### Finding the thickness of a film with (100) faces that gives TaVN2 (Imm2) the density of states near the Fermi level we want

Our goal here is a density of states near the Fermi level of 0.664 states/eV per atom for TaVN2 (Imm2), within 0.005 states/eV per atom. We vary the thickness of a film with (100) faces and calculate each setting with PBEsol in VASP. Here the calculations cover 4.3, 5.7, 7.1 and 8.5 Å and no other settings.

Our first try is at 5.7 Å, and it comes out at 0.783 states/eV per atom.
We need a lower value but can't tell the direction from one run, so we check 4.3 Å. It gives 1.008 states/eV per atom.
Wrong direction. We go to the other side, to 7.1 Å, and get 0.677 states/eV per atom.
Good direction, too short a step. We go further, to 8.5 Å, and get 0.664 states/eV per atom.
We now hit 0.664 states/eV per atom within the tolerance, which finishes the search after four runs.

This table collects the runs described above, in the order we did them.

```json
[
  {"thickness (Å)": 5.7, "DOS within 0.2 eV of the Fermi level (states/eV per atom)": 0.783},
  {"thickness (Å)": 4.3, "DOS within 0.2 eV of the Fermi level (states/eV per atom)": 1.008},
  {"thickness (Å)": 7.1, "DOS within 0.2 eV of the Fermi level (states/eV per atom)": 0.677},
  {"thickness (Å)": 8.5, "DOS within 0.2 eV of the Fermi level (states/eV per atom)": 0.664}
]
```